**Adjusting the pressure to obtain the required lattice thermal conductivity at 300 K in AlGaB2N4 (R3m)**

The aim is to find the pressure at which the lattice thermal conductivity at 300 K of AlGaB2N4 (R3m) reaches 44.44 W/(m K), to within 1.00 W/(m K). This is answered with PET-OMAD-S calculations in UPET. Calculations can be run only at the following settings: 0, 3, 6 and 9 GPa.

Starting at 0 GPa yields 36.10 W/(m K). The first run was made at one end of the range of settings, and its value came out too low. Only settings on one side of it therefore remain, so 6 GPa was run next, giving 51.80 W/(m K). A straight line through the last two runs reaches the target at about 3.2 GPa. The nearest available setting is 3 GPa, which gives 43.91 W/(m K). The search therefore stops at 3 GPa, where the value of 43.91 W/(m K) meets the target of 44.44 W/(m K). In all, three runs were needed.